The question here is at which biaxial strain in the (0001) plane the volume per atom of AlGa4P4N (R3m) reaches 17.28 Å³, within 0.06 Å³. We answer it with rMS-RPBEl calculations in VASP. We can run the calculation at -4.5, -3, -1.5 and 0 %, and at no other setting.

The search begins at 0 %, with a result of 18.54 Å³. The result so far is too high, and stretching a crystal usually gives it more volume. On that basis the search continues with −3 %, which returns 17.68 Å³. Drawing a straight line through the last two results, we expect the target at about −4.4 %. The nearest setting we can use is −4.5 %, and it gives 17.28 Å³. With this result inside the tolerance, the search is complete. It took three runs in total.